The task is to find, among 10 crystals of space group Fm-3m that contain chlorine, a crystal with a lattice parameter a of 10.400 Å, to within 0.030 Å. Each candidate is calculated separately with rev-vdW-DF2 in CP2K 2026.2. For guidance we use the mean atomic mass, which is known for all candidates:

```
candidate,mean atomic mass (u)
Cs2CuBiCl6,75.10
Cs2AlCuCl6,56.90
K2PtCl6,54.00
K2CuAsCl6,42.94
K2CuSbCl6,47.62
Cs2PtCl6,74.84
Cs2YCuCl6,63.10
K2CuBiCl6,56.34
K2CuPCl6,38.54
K2PbClF6,43.48
```

Earlier results for crystals of space group Fm-3m that contain chlorine suggest a rule. Those with a higher mean atomic mass mostly show a larger lattice parameter a, and this steers the choice.

The search begins with K2CuPCl6, which gives 9.813 Å. The result falls short of the target. We pick a crystal with a higher mean atomic mass, Cs2YCuCl6 at 63.10 u, and obtain 10.393 Å. This crystal meets the target of 10.400 Å, and the search stops here.